### Search among crystals of four elements for a target effective hole mass

Among 13 crystals of four elements, one with an effective hole mass of 1.42 mₑ, within 0.04 mₑ, was sought. Candidates were calculated one after another with HISS in the unnamed code. Values of band gap for all candidates were available from earlier calculations and are tabulated below.

| candidate | band gap (eV) |
|---|---|
| FeAg2GeSe4 (Pmn2_1) | 1.628 |
| Mg2AlAgSe4 (I-42m) | 3.350 |
| Y2TaN3O (Immm) | 1.775 |
| Sc2TaN3O (Immm) | 1.522 |
| SrCaGe2O6 (Pmma) | 3.733 |
| Al2GaIn2As5 (R3m) | 1.420 |
| Ti4Ni3PtGe4 (P-43m) | 0.444 |
| ZnInCuSe3 (Cm) | 1.482 |
| KLiNb2O6 (R3) | 4.783 |
| Al2Ga4P3N3 (P3m1) | 0.561 |
| Y2Sc2InN5 (C2/m) | 2.309 |
| TiMnIrGe (F-43m) | 1.653 |
| Ti4NiPt3Ge4 (P-43m) | 1.100 |

Earlier data on crystals of four elements linked a larger band gap with a larger effective hole mass in most cases. This relation, limited to crystals of four elements, directed the search.

1. The first candidate was Sc2TaN3O, with a calculated effective hole mass of 0.61 mₑ.
2. Below target, so the search moved to a larger band gap: SrCaGe2O6 (3.733 eV) gave 0.93 mₑ.
3. The result lay below the target. The next candidate, KLiNb2O6, had a larger band gap (4.783 eV) and gave 1.42 mₑ.

With this result inside the tolerance, the crystal was identified and no further candidates were examined. The search used three runs.